**Selection of crystals that contain arsenic by minimum optical phonon frequency**

The search looked for a minimum optical phonon frequency of 122 cm⁻¹, within 4 cm⁻¹, among 9 crystals that contain arsenic. Each candidate was calculated in turn in UPET at the PET-OMat-S level. The mean atomic mass was already known for each candidate and is listed below.

| candidate | structure | mean atomic mass (u) |
|---|---|---|
| Ga4In4SbAs7 | Amm2 | 86.5 |
| Al2AsP | P3m1 | 40.0 |
| BAs | wurtzite | 42.9 |
| Al2In3SbAs4 | R3m | 82.0 |
| Ga4Sb4As3P5 | Cm | 71.6 |
| Al3Ga3Sb4As2 | Cm | 77.2 |
| Cd2AsCl | P3m1 | 83.8 |
| NiAs2 | Pnnm | 69.5 |
| AlGa3BiAs3 | Pm | 83.7 |

The choice of candidates followed earlier results for crystals that contain arsenic, in which a higher mean atomic mass mostly came with a lower minimum optical phonon frequency. For the first candidate, BAs, the result was 129 cm⁻¹. The result was too high, so a crystal with a higher mean atomic mass was taken next: NiAs2, whose mean atomic mass is 69.5 u. It gave 123 cm⁻¹. As this crystal met the target of 122 cm⁻¹, it was taken as the result of the search.